We determine the biaxial strain in the (001) plane at which the volume per atom of LaDyZnCd (F-43m) reaches 24.962 Å³ to within 0.020 Å³, using LDA calculations performed with VASP 6.6.1. In the present work, only the settings -0.75, 0, +0.75 and +1.5 % were accessible to calculation.

At 0 %, the first result is 24.713 Å³.

The current value is too low. As stretching a crystal usually gives it more volume, the appropriate next setting is +0.75 %, for which the calculation returned 24.839 Å³.

From a linear estimate through the last two points, the target is expected near +1.48 %. We therefore run at +1.5 %, the closest available setting, and obtain 24.967 Å³.

The value thus meets the target of 24.962 Å³ within the stated tolerance, and the search ends here after three runs.

The table below lists each of the runs discussed, in the order of execution.

```
strain (%)  volume per atom (Å³)
0                         24.713
0.75                      24.839
1.5                       24.967
```